Finding the strain along [11-20] under uniaxial stress that gives Al3GaO6 (R3) a desired density

Suppose we need the density of Al3GaO6 (R3) to be 4.585 g/cm³, within 0.004 g/cm³. Calculations with PBEsol in VASP tell us which strain along [11-20] under uniaxial stress achieves this. Calculations are available only at the following settings: -2, -1, 0, +1 and +2 %.

A first calculation at 0 % yields 4.631 g/cm³. With the result too high, we can rely on a simple physical fact: stretching a crystal usually lowers its density. The setting that this suggests next is +2 %, and it gives 4.585 g/cm³. That is close enough to the target of 4.585 g/cm³, and the search stops.